# Finding the biaxial strain in the (100) plane that gives YB3O6 (Ibam) the wanted in-plane stress

This search looks for the biaxial strain in the (100) plane that brings the in-plane stress of YB3O6 (Ibam) to -5.213 GPa, within 1.000 GPa, using r2SCAN in the unnamed plane-wave code. Possible settings: -2.4, -1.2, +1.2 and +2.4 % only.

Starting at +1.2 %: 4.741 GPa. Current result too high, and more stretching needs more tensile stress, so the search moves to -2.4 %. Result: -11.368 GPa. Following a straight line through the last two runs, about -1.0 % should hit the target. At -1.2 %, the nearest setting available, the result is -5.365 GPa. This is within the tolerance, so the search ends.